# A search among crystals that contain aluminium for a wanted value of band gap

Among 13 crystals that contain aluminium, I looked for one with a band gap of 0.670 eV (within 0.100 eV), calculating candidates one by one with PBE in VASP. Below, the candidates are listed with their mean atomic mass, known in advance.

```
candidate   structure  mean atomic mass (u)
Al2CdTe4          I-4                 96.68
Sc2Al5BN8        P3m1                 21.73
Al3In3PN5        P3m1                 43.87
AlTlSeS        P4/mmm                 85.60
Al5GaAs3P3       Pmm2                 43.53
AlBP2              Pm                 24.93
AlN          P6_3/mmc                 20.49
TaAl10W          P312                 52.88
InAlN2          I-42d                 42.45
Al5GaN6          P31m                 24.06
Al2Ni            C2/c                 37.55
TiTaAl4Co6       Pmm2                 57.53
AlSb         I4_1/amd                 74.37
```

For crystals that contain aluminium, previous results indicate that the mean atomic mass and the band gap tend to move in opposite directions: where the mean atomic mass is higher, the band gap is mostly smaller. This informs the order of candidates.

For the first candidate, Al5GaN6, the band gap comes out as 3.622 eV.

The value is too high. Moving to a higher mean atomic mass, the next candidate was AlSb, with 74.37 u, and it gave 0.000 eV.

Draw a straight line through the last two points. It reaches the target at a mean atomic mass of roughly 65.06 u. TiTaAl4Co6, at 57.53 u, is the closest match left. It gives 0.000 eV.

The value is too low. Moving to a lower mean atomic mass, the next candidate was Al3In3PN5, with 43.87 u, and it gave 0.000 eV.

That is too low, so the next candidate should have a lower mean atomic mass: Al2Ni, at 37.55 u. It gave 0.000 eV.

Too low, so AlBP2 was next, as its mean atomic mass of 24.93 u is lower. The result was 0.660 eV.

That matches the target of 0.670 eV, so this crystal is the one looked for.